Calculations with MACE-MPA-0 in MACE 0.3.16 are used to identify, among 12 crystals of space group P-6m2, a crystal with an elastic constant C11 of 83.4 GPa, within 10.0 GPa. Candidates are taken one at a time. Earlier calculations give the following values of volume per atom for the candidates.

```
candidate   volume per atom (Å³)
TaVN2                        9.9
Fe2CoPt                     13.1
Lu3YZr4Hf8                  24.2
GaInAg2O4                   14.0
Fe3Cu3Sn2                   14.3
Cu6AgPt                     13.2
ScGaIn2Te6                  33.6
La2ZnGaNi8                  15.0
Na6SiSe                     26.6
PdIrRu2Si2                  13.6
Sc2AlInO6                   12.1
GaSb2P3                     25.8
```

In selecting candidates, use was made of the observation that crystals of space group P-6m2 with a larger volume per atom mostly have a lower elastic constant C11, according to earlier results. The first calculation, for Sc2AlInO6, yields an elastic constant C11 of 245.7 GPa. This result is too high, so a crystal with a larger volume per atom is taken next: GaSb2P3, with 25.8 Å³. It gives 41.8 GPa. A straight line through the last two results puts the target at a volume per atom of about 23.0 Å³. Of the remaining candidates, Lu3YZr4Hf8 comes nearest, with 24.2 Å³, and gives 137.7 GPa. The search ended without a result. On the evidence of the computed values and the rule that guided the selection, the sought crystal would have a volume per atom between 24.2 Å³ and 25.8 Å³, but none of the remaining untried candidates falls within that range. The closest value obtained was that of GaSb2P3, at 41.8 GPa.